Finding a target band gap among crystals that contain calcium

Goal: a band gap of 2.4 eV, to within 0.1 eV. The candidates are 15 crystals that contain calcium. r2SCAN calculations in VASP are run for one at a time. Earlier calculations give the volume per atom of each candidate. The table lists them.

\begin{tabular}{lrr}
\hline
candidate & structure & volume per atom (Å³) \\
\hline
CaIn2Sn & P4/mmm & 26.2 \\
CaCdHg6S8 & P-42m & 26.7 \\
Ca2TiSnO6 & P4mm & 12.5 \\
KCaZrTaO6 & F-43m & 13.4 \\
SrCaCd4As4 & C2/m & 25.1 \\
CaZrHfPbO6 & R3m & 14.2 \\
Ca2GaOsO6 & Fm-3m & 11.6 \\
Ca2HgC3N6 & C2/m & 14.4 \\
CaIn & CsCl type & 28.4 \\
CaSe2 & I4/mmm & 27.7 \\
BaCaScNbO6 & R3 & 13.4 \\
CaAlPO & P6\_3mc & 17.5 \\
Ca2TaBiO6 & C2/m & 14.0 \\
CaY & CsCl type & 36.3 \\
Ca2SnPI3 & P4/mmm & 34.2 \\
\hline
\end{tabular}

We can use a trend here. Earlier results for crystals that contain calcium show that the band gap is mostly smaller where the volume per atom is larger. This points to the next candidate.

First up: CaIn2Sn, with a band gap of 0.0 eV.

Below target, so the search turns to a smaller volume per atom. Ca2TiSnO6 has 12.5 Å³ and gives 2.4 eV.

That is close enough to 2.4 eV. The search ends after two runs.